**Searching among crystals that contain selenium for a chosen density**

We now ask which of 12 crystals that contain selenium has a density of 6.265 g/cm³, within 0.100 g/cm³. The density is calculated with r2SCAN in GPAW, one candidate at a time. Below, the candidates are listed with their mean atomic mass, which we know beforehand.

```
candidate   structure  mean atomic mass (u)
InTlSeS           R3m                 107.6
MgZn3Se2S2       Cmm2                  55.3
Cd2SeS         P4/mmm                  84.0
CdPbTeSe         P3m1                 131.5
SiSe2          P3_121                  62.0
MnBeSe2         P-4m2                  55.5
Sn3Te2Se         C2/m                 115.1
ZnHgSe2        P6_3mc                 106.0
MnCo2Se4         C2/m                  69.8
LiAlSe2        Pna2_1                  48.0
NaCu4Se2S2       P3m1                  55.5
Ga2Cu2Se3S     I4/mmm                  66.9
```

For crystals that contain selenium, earlier results suggest a simple trend: the mean atomic mass and the density tend to rise together, so a higher mean atomic mass mostly means a higher density. We let this trend guide the search.

For NaCu4Se2S2, the first crystal we calculate, the density is 5.077 g/cm³.

Since the value is too low, the next candidate should have a higher mean atomic mass. We take MnCo2Se4, with 69.8 u, which gives 6.383 g/cm³.

The last two results give a linear estimate. The target should lie at a mean atomic mass of about 68.5 u. Among those left, Ga2Cu2Se3S is closest at 66.9 u. It yields 6.291 g/cm³.

This crystal is the one we were looking for, so the search ends here.